### A target band gap among crystals that contain gallium

This part of the data set looks for a crystal among 11 crystals that contain gallium whose band gap is 0.475 eV, to within 0.050 eV. Candidates are calculated one after the other with PBE+D4 in VASP. Structural relaxation was done in a separate, earlier step with PBE+D3(BJ), and the values here were computed on the resulting structures.

Each candidate's mean atomic mass was already known, and these values are collected below.

```
candidate,structure,mean atomic mass (u)
GaSe,P6_3/mmc,74.3
GaSe,P-6m2,74.3
GaIn2Se2S,Cm,81.6
GaInS2,R3m,62.2
GaTe,P6_3/mmc,98.7
Ga6In6TeSe9S2,P31m,83.7
GaIn3Se3S,Cm,85.4
Ga3InS4,P3m1,56.5
GaS,R3m,50.9
Ga5In3TeSe7,Cm,85.8
GaSe,rock salt,74.3
```

In earlier results for crystals that contain gallium, a smaller band gap mostly appears together with a higher mean atomic mass, and the search used this relation to decide which candidates to calculate.

1. A first calculation, for Ga6In6TeSe9S2, returns 0.555 eV.
2. The result is too high. A crystal with a higher mean atomic mass is chosen next, namely GaIn3Se3S, with 85.4 u, and the calculation gives 0.506 eV.

This crystal is therefore the one the search was looking for, found after two runs.